# Search for the pressure that gives ZrInCu2 (Heusler) the wanted lattice parameter a

At which pressure does the lattice parameter a of ZrInCu2 (Heusler) reach 6.234 Å, within 0.005 Å? This was determined with PET-OMAD-S calculations in UPET. At 0, 2, 4, 6 and 8 GPa, and at no other setting, runs could be performed.

At 0 GPa, the initial value is 6.343 Å. It is known that pressure usually shortens the lattice parameters. With the current value too high, 4 GPa is chosen next and yields 6.277 Å. From a straight line through the two most recent results, the target should be met at roughly 6.6 GPa. At 6 GPa, the nearest available setting, the result is 6.248 Å. Since the previous step helped but fell short, 8 GPa is tried next and gives 6.221 Å. The settings 6 GPa and 8 GPa are neighbours among those available, and the target of 6.234 Å lies between their results. Neither result is within the tolerance, however. The closer of the two is 8 GPa, with 6.221 Å, and a straight line between the two results reaches 6.234 Å at about 7.0 GPa.